Our goal: tune the biaxial strain in the (001) plane until the mean nearest-neighbour distance of Ti2VWSi4 (Pmm2) comes to 2.5369 Å, to within 0.0020 Å. Each run is a PBE calculation done in VASP 6.6.1. Keep in mind that runs are possible only at -2.25, -1.5, -0.75 and 0 %, and at no other setting.

A first run at 0 % gives 2.5714 Å. The result is too high. It helps to recall that stretching a crystal usually moves its atoms apart. Following that, we try −0.75 %, which gives 2.5590 Å. A straight line through the two most recent points crosses the target at about −2.09 %. Running at the nearest setting, −2.25 %, gives 2.5371 Å. Close enough, so no further runs are needed.